Among 11 crystals of space group R3, one with a band gap of 3.0 eV, within 0.2 eV, was sought. Each candidate was calculated in turn with PBE in FLEUR. The crystal structures had been relaxed with PBEsol beforehand. The mean atomic mass of each candidate was already known and is listed below.

| candidate | mean atomic mass (u) |
|---|---|
| Li2NbBiO6 | 41 |
| LuAl2InO6 | 44 |
| NiIr3Si4 | 93 |
| LuAl3O6 | 35 |
| Ti3Nb3SnSb | 83 |
| CdCuSn2O6 | 51 |
| Al2GaInO6 | 33 |
| Al5BN6 | 19 |
| Si7Sn | 39 |
| MgTiBi2S6 | 68 |
| Ni3PtSi4 | 60 |

Earlier results for crystals of space group R3 showed that those with a higher mean atomic mass mostly had a smaller band gap. This guided the choice of candidates.

For MgTiBi2S6, the first candidate, the band gap came out as 0.8 eV.

Being too low, the result pointed to a lower mean atomic mass. LuAl2InO6 (44 u) was calculated next and gave 3.0 eV.

The crystal sought had been found, after two runs.